Target: a band gap of 1.43 eV for Zn2GaIn3O8 (R-3m), within 0.01 eV. The biaxial strain in the (0001) plane is varied in PBEsol runs with VASP. Calculations can be done at -2.4, -1.2, 0, +1.2 and +2.4 % and at no other settings.

A first run at 0 % yields 1.37 eV. This is below the target. With a single run the direction is unclear, so -1.2 % is tried next: 1.41 eV. The step helped but was too small, so -2.4 % is tried next and gives 1.44 eV. The target, 1.43 eV, is reached within tolerance, so the search ends here after three runs.